We determine at what pressure the lattice parameter c of MnCo2 (CdI2 type) comes to 5.9102 Å within a tolerance of 0.0020 Å. The calculations are carried out with r2SCAN in VASP. Only the settings 0, 2.5, 5 and 7.5 GPa are admissible in the runs, which means that the search proceeds over these values alone.

The first run, at 5 GPa, gives 5.9249 Å. As the current result is too high and pressure usually shortens the lattice parameters, the search continues on the side this indicates, with 7.5 GPa. That run gives 5.9092 Å. This lies within the tolerance around the target of 5.9102 Å, so the search ends here after two runs. Interpolation between the results places the exact value of 5.9102 Å at about 7.34 GPa.